Which of these 16 crystals that contain aluminium has an effective hole mass of 1.096 mₑ, within 0.070 mₑ? We'll check them one by one, using PBE in VASP.

We already know the band gap of each candidate from earlier calculations. Here they are.

| candidate | structure | band gap (eV) |
|---|---|---|
| Al3Ga2As5 | R3m | 0.9 |
| Sc3Al2InN6 | P3m1 | 1.7 |
| Al2In2SbAs2P | C2 | 0.5 |
| Al5GaAs6 | P3m1 | 1.2 |
| ScAl3Ga2N6 | P3m1 | 2.7 |
| YSc2Al3N6 | C2/m | 0.8 |
| Al5InN6 | C2/m | 3.3 |
| Al3InCd2O8 | R-3m | 1.8 |
| Al6BiSb5 | P-4m2 | 0.9 |
| Ti2AlNi2P | R3m | 0.3 |
| BaZrAl2O6 | R32 | 3.0 |
| Sc6AlInN8 | Pm | 0.6 |
| ScAl3O6 | Cm | 4.3 |
| HfAl2SnO6 | P4/mmm | 1.7 |
| Al3GaO6 | R3 | 4.5 |
| Al6As5P | P31m | 1.8 |

In crystals that contain aluminium, earlier results link the two. A larger band gap mostly means a larger effective hole mass. We let that steer the choice. First candidate: Al3Ga2As5. Result: 0.145 mₑ. The value is too low, so we move to a larger band gap. We take ScAl3Ga2N6 (2.7 eV) and get 0.612 mₑ. That's below the target. We go for a larger band gap: Al5InN6, with 3.3 eV. Result: 1.056 mₑ. Good. This is the crystal we wanted.